### Selecting from films that contain cadmium by ionisation energy

The task is to find, among 12 films that contain cadmium, a crystal with an ionisation energy of 5.71 eV, within 0.04 eV. Each candidate is calculated in turn with PBEsol in VASP. From earlier calculations we already know the mean nearest-neighbour distance of each candidate:

| candidate | crystal structure | film | mean nearest-neighbour distance (Å) |
|---|---|---|---|
| ZnCd3Se2S2(11-20) | R3m | 10.3 Å | 2.4609 |
| ZnCdHgTe3(010) | Imm2 | 6.7 Å | 2.6950 |
| ZnCdTeSe(11-20) | P3m1 | 8.5 Å | 2.5217 |
| CdSe(11-20) | wurtzite | 6.4 Å | 2.5892 |
| Cd2HgTeS2(11-20) | P3m1 | 8.6 Å | 2.5305 |
| CdO(11-20) | wurtzite | 5.4 Å | 2.1291 |
| ZnCdSeS(010) | Pmc2_1 | 7.0 Å | 2.3927 |
| Al2CdSnSb4(010) | Cm | 9.0 Å | 2.6957 |
| MgZn3CdSe5(11-20) | R3m | 8.2 Å | 2.4315 |
| MgCd2HgSe4(010) | Cm | 4.3 Å | 2.5446 |
| MgZn2CdTe4(010) | Cm | 6.6 Å | 2.6410 |
| KCdSb(100) | P4/nmm | 19.2 Å | 3.0917 |

We let earlier results for films that contain cadmium guide the choice. In those, the ones with a larger mean nearest-neighbour distance mostly have a lower ionisation energy. We start with KCdSb(100), whose ionisation energy comes out as 3.26 eV. We need to go up, so we try a smaller mean nearest-neighbour distance: MgZn3CdSe5(11-20) at 2.4315 Å, which gives 5.86 eV. A linear estimate from the last two results points to a mean nearest-neighbour distance near 2.4696 Å. Among those left, ZnCd3Se2S2(11-20) is closest with 2.4609 Å, and its result is 5.80 eV. Too high. We move to ZnCdTeSe(11-20), whose mean nearest-neighbour distance is larger at 2.5217 Å, and get 5.47 eV. After four runs, the search ends without a match. Judging by the results so far and the rule that guided the search, the crystal we want should have a mean nearest-neighbour distance between 2.4609 Å and 2.5217 Å, but none of the untried candidates falls in that range. The closest result came from ZnCd3Se2S2(11-20), at 5.80 eV.